At which biaxial strain in the (0001) plane does the density of Ti2Cr2AlN3 (P6_3mc) reach 5.67 g/cm³, within 0.02 g/cm³? We answer this with MACE-MPA-0 calculations in MACE. Our choice is restricted to -4.5, -3, -1.5 and 0 %, because these are the only settings at which a run can be done.

We start at 0 % and obtain 5.35 g/cm³. The value so far is too low. Since stretching a crystal usually lowers its density, the next run uses -1.5 %, which gives 5.45 g/cm³. Fitting a straight line through the last two results gives about -4.8 %. The next run is at -4.5 %, as close as we can get, and it gives 5.66 g/cm³. This matches the target of 5.67 g/cm³ within the tolerance, so the search stops after three runs.

Here are the runs from this section once more, in the order in which they were done.

```
strain (%)  density (g/cm³)
0                      5.35
-1.5                   5.45
-4.5                   5.66
```